# Using the biaxial strain in the (001) plane to reach a given in-plane stress for TaNb5N6 (C2/m)

For TaNb5N6 (C2/m), which biaxial strain in the (001) plane gives an in-plane stress of 9.2 GPa, to within 1.0 GPa? Calculations with PET-MAD-S 1.6, run in UPET, will tell us. The runs are restricted to -2, -1, +1 and +2 %, and no other settings can be used.

The first calculation is made at -1 % and gives -5.9 GPa. At this stage the value is too low. We know that more stretching needs more tensile stress, so we move to +1 % and obtain 4.9 GPa. A linear estimate from the last two runs puts the target at about +1.8 %. The nearest setting we can use is +2 %, giving 9.1 GPa. This result is close enough to the target, so no further runs are needed.

All of the runs mentioned in this section are set out in the table below, in order of when they were carried out.

| strain (%) | in-plane stress (GPa) |
|---|---|
| -1 | -5.9 |
| 1 | 4.9 |
| 2 | 9.1 |